The aim is to find the share of Te replaced by S at which the formation energy of Sb2As2Te5Se (single layer) reaches -0.089 eV/atom, within 0.008 eV/atom. This is determined by calculations with PBEsol in GPAW 26.7.0. The set of admissible settings is restricted to 0, 20, 60, 80 and 100 %.

The first run, at 80 %, gives -0.125 eV/atom. Being below the target, this result calls for a second run to show the direction of change. At 60 %, the value is -0.084 eV/atom. The deviation from -0.089 eV/atom is within the tolerance. The search is therefore complete after two runs.